**Transverse strain of VSnS4 (P-3m1) as a function of strain along [1-100] under uniaxial stress**

The aim here is to find the strain along [1-100] under uniaxial stress at which VSnS4 (P-3m1) has a transverse strain of −0.6 %, within 0.1 %. The transverse strain was calculated with PBE+D3(BJ) in VASP 6.6.1. The setting can take only the values -2, -1, +1 and +2 %, and no other values were available for the calculations.

The search begins at −2 %, with a result of 0.6 %. Our value is too high. We know that a crystal that is stretched in one direction usually shrinks across it, so the next setting to try is −1 %, and it yields 0.3 %. A straight line through the last two runs reaches the target at about +2.0 %. The nearest available setting is +2 %, which gives −0.6 %. This is within the tolerance, so the search is complete.

Each run mentioned in the text appears in the table below, arranged in the order of calculation.

| strain (%) | transverse strain (%) |
|---|---|
| −2 | 0.6 |
| −1 | 0.3 |
| 2 | −0.6 |